## Pressure as a control on the band gap of AlF3 (R-3c)

We ask at which pressure the band gap of AlF3 (R-3c) reaches 8.30 eV, within 0.05 eV, and answer this with calculations using PBEsol in GPAW. Only the settings 0, 2.5, 5 and 10 GPa enter the calculations, so the answer must come from among them.

The first run, at 5 GPa, gives 8.19 eV.

The first value is too low, but the way up is not yet clear. A run at 0 GPa gives 7.70 eV.

Going the wrong way with the last step, we try 10 GPa on the other side instead and find 8.44 eV.

Neither 5 GPa nor 10 GPa brings the result within the tolerance, although the target of 8.30 eV lies between their values. The search therefore reports 5 GPa as the closest, with 8.19 eV, and estimates from a straight line between the two that the target lies at about 7.2 GPa.